Which of 11 crystals that contain nitrogen has a volume per atom of 14.8 Å³, within 0.5 Å³? The volume per atom was calculated for one candidate at a time with RPBE in SIESTA.

The known mean atomic masses of the candidates are as follows.

```
candidate    structure  mean atomic mass (u)
AlN        zinc blende                 20.49
La2AsN          P4/mmm                 91.69
LuN          rock salt                 94.49
NbMoN2          P4/mmm                 54.22
Hf2SN2        P6_3/mmc                 83.41
Ga3AlN4           P3m1                 36.52
Al2GaP2N          P3m1                 33.27
Ti2Ta2VN5         I4mm                 57.86
La4AsN3          Pm-3m                 84.07
TiMoN2          P4/mmm                 42.96
HfTi3N2           Amm2                 58.35
```

The selection is guided by earlier results for crystals that contain nitrogen: in these, a higher mean atomic mass mostly goes with a larger volume per atom.

The first candidate is AlN, whose volume per atom comes out as 10.8 Å³.

To raise the result, a candidate with a higher mean atomic mass is needed. TiMoN2, at 42.96 u, gives 10.1 Å³.

With TiMoN2, the result departed from the target despite the rule of thumb. Other factors besides the mean atomic mass evidently play a part, and the search goes on. As the result falls short of the target, the search moves to a higher mean atomic mass. The next candidate, HfTi3N2 (58.35 u), yields 13.5 Å³.

The next candidate is Hf2SN2, selected for its higher mean atomic mass of 83.41 u, since the previous value was too low. Its result is 14.6 Å³.

This crystal meets the target within the tolerance and is the one sought.